**Finding a suitable formation energy among crystals that contain tungsten**

Which of 14 crystals that contain tungsten has a formation energy of -1.135 eV/atom, within 0.030 eV/atom? The formation energy was calculated for one candidate at a time with PBE+D3(BJ) in VASP. For every candidate, the mean atomic mass is known beforehand and given below.

| candidate | structure | mean atomic mass (u) |
|---|---|---|
| WMo3S8 | Cmcm | 60.68 |
| W3MoTe4S4 | P3m1 | 107.18 |
| W3MoS4O4 | Cm | 69.98 |
| Hf3WSe3S5 | Pm | 93.04 |
| VW3Te4S4 | P3m1 | 103.43 |
| NbW3Te8 | Pm | 138.77 |
| TaWSe4 | Pmmn | 113.45 |
| NbW3S8 | P-6m2 | 75.08 |
| W3MoS6O2 | Cm | 72.65 |
| W2Mo2TeSe6S | P3m1 | 99.42 |
| VWS4 | P-6m2 | 60.50 |
| WS2 | Pmn2_1 | 82.65 |
| NbWTeS3 | Pmm2 | 83.42 |
| W2TeSe3 | P3m1 | 122.03 |

Within crystals that contain tungsten, the mean atomic mass and the formation energy have mostly risen together in earlier results, those with a higher mean atomic mass having a higher formation energy. The next candidate is chosen accordingly.

For W2TeSe3, the first candidate, the calculated formation energy is -0.413 eV/atom. The value lies above the target. W3MoS6O2, whose mean atomic mass is lower at 72.65 u, is therefore calculated next and gives -1.144 eV/atom. This is the crystal that was looked for, and the search concludes after two runs.